The change in volume per atom of LaLuMgO4 (I4mm) is to reach −2.546 %, within 0.200 %, by a suitable choice of pressure. Calculations with MACE-MPA-0 in MACE 0.3.16 find it. The search is restricted to 1.5, 3, 4.5 and 6 GPa, since no other settings can be run.

Start at 1.5 GPa: the result is −1.110 %. Result of the first run: too high, at the end of the range. Hence the search continues on the one remaining side, with 4.5 GPa, which gives −3.130 %. The last two runs, joined by a straight line, meet the target at about 3.6 GPa. At 3 GPa, the nearest setting, the result is −2.151 %. Neither 3 GPa nor 4.5 GPa is within the tolerance, although −2.546 % lies between their results. Of the two, 3 GPa is closer, with −2.151 %. Straight-line interpolation puts the target at about 3.6 GPa.

The runs are listed below in the order in which they were made.

```
pressure (GPa)  change in volume (%)
1.5                           −1.110
4.5                           −3.130
3                             −2.151
```